Selection of a crystal by maximum zone-centre phonon frequency without LO shift from crystals that contain barium

The aim is to find which of 13 crystals that contain barium has a maximum zone-centre phonon frequency without LO shift of 777.06 cm⁻¹, within 20.00 cm⁻¹. The maximum zone-centre phonon frequency without LO shift is calculated with PBEsol in the unnamed plane-wave code, one candidate at a time.

The volume per atom of each candidate is known from earlier calculations:

```
candidate            volume per atom (Å³)
BaSrHf2O6 (Imm2)                   13.946
BaNb2PbO6 (P4/mmm)                 13.344
BaSrTi2O6 (Cm)                     12.231
Ba2Ag2AsP (P-6m2)                  25.876
BaSrHfPbO6 (Pmm2)                  14.713
BaSr2Ti3O9 (P-3m1)                 12.031
BaZrGa2O6 (P4/mmm)                 11.225
BaSn2PbO6 (P4/mmm)                 13.756
BaB2H2 (P-3m1)                     10.900
Ba2SnPbO6 (P4/mmm)                 14.848
Ba2ZrPbO6 (P4/mmm)                 15.079
BaLi5 (P6/mmm)                     28.099
Ba3ZrPb2O9 (P4/mmm)                15.281
```

Among crystals that contain barium, a larger volume per atom has mostly gone with a lower maximum zone-centre phonon frequency without LO shift in earlier results. The search uses this as a guide. The first candidate is BaNb2PbO6, with a maximum zone-centre phonon frequency without LO shift of 581.60 cm⁻¹. The value is below the target. A candidate with a smaller volume per atom, BaZrGa2O6 at 11.225 Å³, gives 783.70 cm⁻¹. The result is within tolerance, and the search ends with this crystal after two runs.